A target elastic constant C12 among crystals of four elements

Among 16 crystals of four elements, I searched for one whose elastic constant C12 is 139.60 GPa to within 6.00 GPa. Each candidate was calculated separately with PET-OMat-S in UPET 0.3.1.

For each candidate, the mean nearest-neighbour distance from earlier calculations is as follows.

| candidate | structure | mean nearest-neighbour distance (Å) |
|---|---|---|
| ZrHfTiN3 | P3m1 | 2.211 |
| Sr2GaSbO6 | Fm-3m | 2.160 |
| V2CrWN2 | P4mm | 2.030 |
| Sr2MnPtO6 | P4/mmm | 2.134 |
| ZrHfAlCu | F-43m | 2.881 |
| Mg2Cd3TeS4 | I-4m2 | 2.551 |
| CdNi6Hg2Pb3 | P-6m2 | 2.664 |
| Mg2Be2TeSe3 | R3m | 2.400 |
| TiVMnCu | P4mm | 2.526 |
| Mg2ZnCdSe4 | P3m1 | 2.568 |
| Mn2CdSnO6 | P-3m1 | 1.993 |
| Mg5Zn3SeS7 | P3m1 | 2.425 |
| Zr2HfSiO8 | I-42m | 1.899 |
| TiV2MoN4 | P3m1 | 2.093 |
| SnPbSeO2 | P4/mmm | 2.386 |
| Li4CuAgAs2 | R3m | 2.608 |

Earlier results for crystals of four elements show that those with a larger mean nearest-neighbour distance mostly have a lower elastic constant C12. I use this to guide the choice.

I began with Li4CuAgAs2, whose elastic constant C12 I calculated as 39.72 GPa.

Since the value falls short of the target, I took TiV2MoN4, whose mean nearest-neighbour distance is smaller at 2.093 Å. The result was 144.51 GPa.

This crystal is the one I was looking for.